To find the biaxial strain in the (001) plane that brings the mean nearest-neighbour distance of YAl3O6 (C2/m) to 1.853 Å (within 0.001 Å), I ran a series of MACE-MPA-0 calculations with MACE. You can't pick an arbitrary value here. Runs are possible only at -1.5, -0.75, 0, +0.75 and +1.5 %.

The first run, at 0 %, gives 1.847 Å. At this point the result is too low. The physics helps here: stretching a crystal usually moves its atoms apart. So +1.5 % is the sensible next step, and it returns 1.857 Å. The linear estimate through the last two runs is about +0.90 %. Running the nearest setting, +0.75 %, gives 1.853 Å. That is within the tolerance, so the search stops here.